The task was to identify, among 16 point defects in crystals that contain mercury, a crystal with a change in volume per atom of -3.1 % ± 0.2 %. I calculated candidates one by one using r2SCAN in the unnamed code.

For each candidate, the distance to the site's neighbours from earlier calculations is as follows.

| candidate | crystal structure | defect | mean distance to neighbours (Å) |
|---|---|---|---|
| Zn3CdHg4Te8 | R3m | Sb-doped, cell of 48 atoms | 2.96 |
| Zn2Cd2HgS5 | R3m | Ag-doped, cell of 40 atoms | 2.53 |
| MgIn4HgS8 | F-43m | Zn-doped, cell of 56 atoms | 2.38 |
| Mg2Zn2HgSe5 | I-4m2 | P-doped, cell of 50 atoms | 2.47 |
| Hg2SeS | P3m1 | Al-doped, cell of 32 atoms | 2.40 |
| HgS | zinc blende | 12.5% Cl | 2.88 |
| Cd5HgSeS5 | P31m | 6.67% As | 2.60 |
| Ga2HgS4 | I-4 | Al-doped, cell of 35 atoms | 2.30 |
| Ga2HgSe4 | I-4 | Sb-doped, cell of 35 atoms | 2.65 |
| MgCdHg3S5 | Imm2 | 6.67% Ag | 2.53 |
| AlAgHg2S4 | I-42m | Sb-doped, cell of 32 atoms | 2.67 |
| MgCd2Hg2Te5 | I-4m2 | Bi-doped, cell of 30 atoms | 2.83 |
| InHg | R-3m | 4% Si, +2.4% biaxial strain in the (0001) plane | 2.83 |
| Cd3Hg2SeS4 | I-4m2 | Sb-doped, cell of 30 atoms | 2.64 |
| Na4HgP2 | R-3m | C-doped, cell of 28 atoms | 2.08 |
| ZnCdHgS3 | Cm | Cl-doped, cell of 36 atoms | 2.79 |

Among point defects in crystals that contain mercury, earlier results indicate that a larger distance to the site's neighbours usually comes with a larger change in volume per atom. This tells me which candidate to try.

Starting candidate: Sb-doped Ga2HgSe4, result 1.4 %.

Since the value exceeds the target, I took C-doped Na4HgP2, whose distance to the site's neighbours is smaller at 2.08 Å. The result was -3.2 %.

This crystal is the one I was looking for.